**Selecting from crystals of space group Pmma by mean nearest-neighbour distance**

Which of the 13 crystals of space group Pmma reaches a mean nearest-neighbour distance of 2.115 Å, within 0.030 Å, follows from calculations with r2SCAN in the unnamed plane-wave code, run for one candidate at a time. The table below gives the known mean atomic mass for all candidates.

```
candidate  mean atomic mass (u)
AuTe2I                   144.77
BaSrTi2O6                 41.67
CoNiSn2                   88.76
Ni2CuGe2                  65.24
FeNi                      57.27
ReWO6                     58.26
ZnPb                     136.29
TiAl                      37.42
ZnCu                      64.46
SrCaGe2O6                 36.90
InAu3O2                  122.95
ZrTaV4                    79.32
In3Ru2Pb                 125.63
```

The search relies on a trend from earlier results for crystals of space group Pmma: where the mean atomic mass is higher, the mean nearest-neighbour distance is mostly larger as well.

The first candidate is ZrTaV4. Its mean nearest-neighbour distance is 2.639 Å. Since the value lies above the target, the search picks SrCaGe2O6, whose mean atomic mass of 36.90 u is lower. It gives 2.030 Å. The last two results, joined by a straight line, point to a mean atomic mass of about 42.82 u. BaSrTi2O6 (41.67 u) lies nearest and gives 2.127 Å. With this match, the search concludes after three runs.